Which of 12 crystals of space group P1 that contain nitrogen has a band gap of 2.72 eV, within 0.10 eV? We calculate the band gap one candidate at a time with PBE in VASP 6.6.1.

Below is the volume per atom of each candidate, as found in earlier calculations.

```
candidate,volume per atom (Å³)
In6Sb2As2PN,28.267
Ga2In2SbN3,18.542
Ta3Nb3P2N4,12.749
Al10GaBN12,10.285
MgSiGeSnN4,12.916
HfSi2PbN4O2,14.826
In4As2PN,24.894
Zr2Zn4SiGeN8,12.527
Mg4ZrSi2SnN8,12.415
Mg4HfSi2SnN8,12.374
MgSi2Ge2Sn3N8,13.258
Al5BN6,10.109
```

In earlier results for crystals of space group P1 that contain nitrogen, the ones whose volume per atom is larger mostly have a band gap that is smaller, so the volume per atom is a useful guide here.

We start with HfSi2PbN4O2, which gives a band gap of 1.48 eV. Too low a value calls for a smaller volume per atom. The candidate Al10GaBN12, with 10.285 Å³, is calculated next and gives 3.65 eV. Drawing a straight line through the last two points, the target should sit at a volume per atom near 12.231 Å³. The closest remaining candidate is Mg4HfSi2SnN8 at 12.374 Å³, which gives 2.32 eV. The search stops here without a match. Going by the results so far and the rule that guided the search, the crystal we are after should have a volume per atom between 10.285 Å³ and 12.374 Å³, but none of the candidates not yet tried falls in that range. The closest result came from Mg4HfSi2SnN8, at 2.32 eV. This took three runs in total.